# Identification of a crystal with a given longitudinal speed of sound among crystals of space group R3 that contain oxygen

The aim was to identify, among 13 crystals of space group R3 that contain oxygen, a crystal whose longitudinal speed of sound equals 6.8 km/s to within 0.1 km/s. Calculations at the rigid-ion Morse level were run with LAMMPS 22 Jul 2025 for one candidate at a time.

The mean atomic mass, already known for each candidate, is listed in the following table.

```
candidate       mean atomic mass (u)
ZrTiNi2O6                       35.2
MgZnSi2O6                       24.2
Mg2Zn2GeSn3O12                  40.0
MgZnGe2O6                       33.1
CaSc2ZrO6                       31.7
Mg2SiGeO6                       24.5
AlCuSn2O6                       42.4
Mg2TiGeO6                       26.5
Zn4SiGe3O12                     35.0
BaZrFe2O6                       43.6
MgTi2CoO6                       27.5
Mg4SiGeSn2O12                   31.4
Mg2Zn2Ge3SnO12                  35.4
```

The selection is guided by earlier results for crystals of space group R3 that contain oxygen, in which a higher mean atomic mass mostly went with a lower longitudinal speed of sound.

The first candidate was Mg2SiGeO6, for which a longitudinal speed of sound of 8.6 km/s was obtained. A result above the target was obtained, so Mg2Zn2GeSn3O12 was selected, having a higher mean atomic mass of 40.0 u. The calculation gave 6.4 km/s. A linear estimate from the last two results placed the target at a mean atomic mass of about 37.2 u. The nearest candidate left was Mg2Zn2Ge3SnO12 (35.4 u), which gave 7.0 km/s. The search was stopped after three runs. As follows from the results collected and the rule applied, the wanted crystal should have a mean atomic mass between 35.4 u and 40.0 u. No candidate in this interval remains to be tried. Of the values obtained, 7.0 km/s for Mg2Zn2Ge3SnO12 came closest to 6.8 km/s.